Among 13 crystals of four elements, one with a density of states near the Fermi level of 0.47 states/eV per atom, within 0.02 states/eV per atom, was sought. Candidates were calculated one after another with PBE+D3 in VASP. Before these calculations, the structures were relaxed with PBE+D3(BJ).

The table below gives the known mean atomic mass of every candidate.

| candidate | mean atomic mass (u) |
|---|---|
| Li2SiPbO4 (Pmmm) | 39.15 |
| Ga2Hg2TeSe3 (P3m1) | 113.14 |
| Ag2SiPbO4 (Pmmm) | 64.38 |
| Al2B2SbN3 (R3m) | 29.92 |
| Na2SiPbO4 (Pmmm) | 43.16 |
| Ga2Ag2TeSe3 (P3m1) | 89.96 |
| Al2B2PN3 (R3m) | 18.57 |
| Na2Ga2TeSe3 (P3m1) | 68.74 |
| NaGaSeS (P3m1) | 50.94 |
| K2SiPbO4 (Pmmm) | 47.18 |
| Cu2SiPbO4 (Pmmm) | 53.30 |
| GaAgSeS (P3m1) | 72.16 |
| CdAg2GeO4 (P-3m1) | 58.10 |

The search drew on earlier results for crystals of four elements, in which a higher mean atomic mass mostly coincided with a higher density of states near the Fermi level.

For Al2B2PN3, the first candidate, the result was 0.06 states/eV per atom. Since the value fell short of the target, GaAgSeS was chosen for its higher mean atomic mass of 72.16 u. Its result was 0.40 states/eV per atom. Linear estimate of the mean atomic mass at the target: about 83.19 u. Nearest remaining candidate: Ga2Ag2TeSe3 (89.96 u). Result: 0.47 states/eV per atom. It matched 0.47 states/eV per atom within the tolerance, which identified it as the crystal looked for. The search took three runs.